## Determination of the pressure at which Sc2TiPbO6 (R32) reaches a specified minimum direct gap

The question addressed here is what pressure gives Sc2TiPbO6 (R32) a minimum direct gap of 2.150 eV, within 0.010 eV. It is answered by a sequence of r2SCAN calculations in GPAW. Calculations are available only at the following settings: 0, 3, 6 and 9 GPa.

The search begins at 3 GPa, where the result is 2.064 eV. This is below the target. Since a single run does not show which direction to take, a second run is made at 9 GPa. It gives 1.941 eV.

From the last two runs, a linear estimate puts the target at about -1.2 GPa. Of the settings available, 0 GPa lies closest, and there the result is 2.146 eV. This value meets the target of 2.150 eV within the tolerance, which concludes the search.